# Finding the biaxial strain in the (0001) plane that sets the volume per atom of Zr3TiN4 (R-3m)

At what biaxial strain in the (0001) plane does the volume per atom of Zr3TiN4 (R-3m) reach 10.919 Å³, to within 0.020 Å³? We answer this with calculations using PBEsol in Quantum ESPRESSO. We are restricted to the settings -3, -2, -1 and 0 %, since runs are possible at these and at no others.

A first calculation at 0 % yields 11.186 Å³. It is known that stretching a crystal usually gives it more volume. With the present result too high, that points us towards -1 %, and the calculation there gives 11.056 Å³. A straight line through the last two runs reaches the target at about -2.1 %. The nearest available setting is -2 %, which gives 10.924 Å³. That result is close enough to the target of 10.919 Å³, and the search ends after three runs.